**Adjusting the biaxial strain in the (001) plane to obtain a given volume per atom in Na2MnZnSb2 (P-4m2)**

The aim here is to find the biaxial strain in the (001) plane that gives Na2MnZnSb2 (P-4m2) a volume per atom of 25.46 Å³ within 0.03 Å³. All calculations were done with SevenNet-0 in SevenNet 0.13.0. Only 0, +1, +2 and +3 % can be used as settings.

Starting at +1 %, I obtain 25.27 Å³. The value so far is too low. Since stretching a crystal usually gives it more volume, I moved to +3 %, which gave 25.65 Å³. A straight line through the last two runs reaches the target at about +2.0 %. The nearest available setting is +2 %, which gives 25.46 Å³. The value is within the tolerance, so the search was complete after three runs.

For reference, all of these runs are collected in the following table in the order I made them.

| strain (%) | volume per atom (Å³) |
|---|---|
| 1 | 25.27 |
| 3 | 25.65 |
| 2 | 25.46 |